You want to know which of 12 crystals of space group C2/m comes to a density of 3.9 g/cm³, give or take 0.2 g/cm³. I work through them one at a time with PBE+D3(BJ) in GPAW.

Here is the known mean atomic mass of every candidate.

| candidate | mean atomic mass (u) |
|---|---|
| NbBiCl8 | 58.5 |
| TaSe2 | 113.0 |
| Y4TeSeO4 | 62.6 |
| ZrSn2S6 | 57.9 |
| ZrHfS4 | 66.3 |
| NbSbH8 | 22.3 |
| Pt2SnSe6 | 109.2 |
| Ta2PdSe4S2 | 94.3 |
| PSeS | 47.3 |
| GaSe | 74.3 |
| AlAgCl4 | 46.1 |
| AgAsBr4 | 83.7 |

The choice follows a trend from earlier results for crystals of space group C2/m: a higher mean atomic mass mostly comes with a higher density.

1. My first calculation is for TaSe2 and gives 9.0 g/cm³.
2. Since the result lies above the target, I pick AlAgCl4, whose mean atomic mass is lower at 46.1 u. It gives 3.4 g/cm³.
3. The linear estimate from the last two results points to a mean atomic mass of about 52.1 u. PSeS is nearest among those left, with 47.3 u, and comes out at 3.8 g/cm³.

It falls within the tolerance, so this crystal is the one, found after three runs.